How to pick, from crystals of three elements, a crystal with a given effective electron mass

Suppose we need a crystal with an effective electron mass of 0.335 mₑ, within 0.010 mₑ, and we have 14 crystals of three elements to choose from. The effective electron mass is calculated with r2SCAN+D4 in VASP, one candidate at a time. The structures used here were not relaxed with the same method but had been relaxed beforehand with r2SCAN. The table below lists the band gap of all candidates, taken from calculations done earlier.

| candidate | band gap (eV) |
|---|---|
| Zn5Te3Se2 (Cm) | 1.589 |
| SrBeO2 (Cmcm) | 4.145 |
| Be7HgTe8 (Pm) | 1.389 |
| Mg7HgTe8 (Pm) | 1.738 |
| Cd3HgS4 (Cm) | 1.058 |
| SrHgO2 (Pnma) | 0.795 |
| Zn5Cd3S8 (P3m1) | 1.705 |
| MgHg4S5 (I-4) | 0.565 |
| Al3SbAs2 (Cm) | 1.328 |
| Cd5Te3Se2 (Cm) | 0.960 |
| CaCu2O2 (I4_1/amd) | 1.724 |
| SrZnO2 (Pnma) | 2.780 |
| SrMgO2 (Pnma) | 4.372 |
| CdSO4 (Cmcm) | 3.997 |

For crystals of three elements, earlier results suggest that a larger band gap usually goes together with a larger effective electron mass. This gives us a useful hint about which candidate to try next. The first candidate is SrBeO2, and the calculation gives an effective electron mass of 0.529 mₑ. The result is too high. Following our rule, we turn to SrZnO2, which has a smaller band gap of 2.780 eV, and obtain 0.338 mₑ. Since this result falls within the tolerance, we have found the crystal that matches 0.335 mₑ, after two runs.